Selecting one of the crystals of space group P-6m2 by its density of states near the Fermi level

This section searches 13 crystals of space group P-6m2 for a density of states near the Fermi level of 0.360 states/eV per atom, with a tolerance of 0.040 states/eV per atom. The density of states near the Fermi level is calculated for each candidate in turn, with r2SCAN+D3(BJ) in VASP. Already available for all candidates is the mean atomic mass, listed here:

```
candidate,mean atomic mass (u)
NbWS4,67.5
NbPtSe2S2,85.0
ReWTe2Se2,130.5
YNbTe2Se2,99.2
NbReTe2S2,99.7
Ga2CuSiO6,32.7
TiMoS4,45.3
ZnGa2GeO6,37.3
TiTaTe2S2,91.4
NbAlTe2Se2,88.8
YTaSe4,97.6
ReMoSe4,99.7
ZrReTe2S2,99.5
```

The choice is guided by a trend seen in earlier results for crystals of space group P-6m2: those with a higher mean atomic mass mostly show a higher density of states near the Fermi level.

The search starts with NbReTe2S2, whose density of states near the Fermi level comes out as 0.934 states/eV per atom.

Since the value is too high, the search turns to a lower mean atomic mass, choosing TiMoS4 (45.3 u). It gives 0.268 states/eV per atom.

That is too low, so a crystal with a higher mean atomic mass comes next: NbWS4, whose mean atomic mass is 67.5 u. It gives 0.444 states/eV per atom.

The search ended without a match. Judging by the results so far and the rule that guided the search, the wanted crystal should have a mean atomic mass between 45.3 u and 67.5 u, but none of the untried candidates falls in that range. The closest result was that of NbWS4, at 0.444 states/eV per atom.